## Matching a specified band gap among single layers

Target: band gap of 2.81 eV, tolerance 0.10 eV. Candidates: 10 single layers. Method: vdW-DF-cx. Program: VASP. Calculations are made one candidate at a time. Table: mean nearest-neighbour distance of each candidate, taken from earlier calculations.

\begin{tabular}{lr}
\hline
candidate & mean nearest-neighbour distance (Å) \\
\hline
InSbSe3 & 2.77 \\
GeSnTe4 & 2.85 \\
TiSeS & 2.45 \\
WS2 & 2.41 \\
CdSnTe2 & 2.82 \\
SnSe2 & 2.72 \\
GeSb2Te3S & 2.87 \\
GeSnSe4 & 2.61 \\
SnO & 2.14 \\
BN & 1.45 \\
\hline
\end{tabular}

For single layers, earlier results indicate that mean nearest-neighbour distance and band gap mostly move in opposite directions: a larger mean nearest-neighbour distance goes with a smaller band gap. This relation is used to select candidates. Run 1, InSbSe3: 0.72 eV. The value is too low. WS2, with its smaller mean nearest-neighbour distance of 2.41 Å, is calculated next and yields 1.95 eV. Linear estimate: target at mean nearest-neighbour distance ≈ 2.16 Å. Nearest remaining candidate: SnO, mean nearest-neighbour distance 2.14 Å. Result: 2.43 eV. Below target. Selecting a smaller mean nearest-neighbour distance: BN, mean nearest-neighbour distance 1.45 Å, result 4.20 eV. Search terminated without result. From the results so far and the search rule, the sought crystal should have a mean nearest-neighbour distance between 1.45 Å and 2.14 Å. None of the untried candidates falls in this interval. Closest value obtained: 2.43 eV, for SnO.